# Searching among crystals that contain sodium for a crystal with a chosen band gap

The aim is to find which of 12 crystals that contain sodium has a band gap of 3.4 eV, within 0.2 eV, calculating one candidate at a time with PBEsol in the unnamed code. Listed here is mean nearest-neighbour distance for the candidates, as found in earlier calculations.

| candidate | structure | mean nearest-neighbour distance (Å) |
|---|---|---|
| Na2AlNiF7 | Imma | 1.9355 |
| Ba2Na4SrCaBi4 | C2/m | 3.2080 |
| BaNa2SiSe4 | I-42m | 2.5455 |
| NaCdSi | P4/nmm | 2.8433 |
| Na2Cu4S3 | C2/m | 2.3910 |
| NaLi2C3 | Imm2 | 1.7808 |
| NaSb | rock salt | 3.0765 |
| RbNaBi2F8 | P2/m | 2.3571 |
| NaSbTe2 | R-3m | 3.1000 |
| Na2Al2SeS3 | C2 | 2.3990 |
| NaLiNb2O6 | C2/c | 1.9575 |
| Na5In3O4 | Cm | 2.1104 |

Guiding the choice is a rule from earlier results for crystals that contain sodium: as mean nearest-neighbour distance rises, band gap mostly falls.

For the first candidate, Na5In3O4, the band gap comes out at 0.0 eV.

Since the result is too low, NaLi2C3 is chosen next for its smaller mean nearest-neighbour distance of 1.7808 Å, and it gives 3.3 eV.

Being within the tolerance, this crystal concludes the search.